## Worked example: finding the number of layers at which GaS (P6_3/mmc) reaches a chosen ionisation energy

We want the number of layers that brings the ionisation energy of GaS (P6_3/mmc) to 6.523 eV, with a tolerance of 0.030 eV. To find it, we run calculations with PBE0@PBE in GPAW 26.7.0 at several settings. The atomic positions and cell shapes were taken from a relaxation with PBE+D3(BJ). Keep in mind that results can be obtained for 1, 2, 3 and 4 layers only, so those are the settings we can check.

At 2 layers, the first calculation gives 6.810 eV.

The value is above the target, but a single run does not show the direction. A second run at 3 layers gives 6.632 eV.

Still short of the target after a step in the right direction. We try 4 layers, further on, and get 6.541 eV.

That is close enough to the target of 6.523 eV, and we can stop.